The goal is to find which of 10 crystals of space group P3m1 that contain aluminium has an elastic constant C44 of 71.29 GPa, within 2.00 GPa. The elastic constant C44 is calculated with PET-OMat-S in UPET 0.3.1, one candidate at a time.

Earlier calculations provide the formation energy of all candidates. These values are listed below.

| candidate | formation energy (eV/atom) |
|---|---|
| AlCuPt | -0.36 |
| AlInB2N4 | -0.38 |
| Al4GaInSb6 | -0.13 |
| AlGaAuP3 | -0.24 |
| AlBPN | -0.77 |
| Ta3NbAl8 | -0.22 |
| AlCo2Ag2As | 0.05 |
| AlIn2SbAs4 | -0.09 |
| Al3GaIn2Sb6 | -0.11 |
| Al3SbAsP | -0.36 |

Among crystals of space group P3m1 that contain aluminium, a higher formation energy mostly goes with a lower elastic constant C44. This is known from earlier results. It helps us choose the next candidate. The search begins with AlIn2SbAs4. Its elastic constant C44 is 18.08 GPa. The last result is below the target. So I looked for a lower formation energy. AlInB2N4 has a formation energy of -0.38 eV/atom and gives 70.78 GPa. The target of 71.29 GPa is met within the tolerance. The search over crystals took two runs.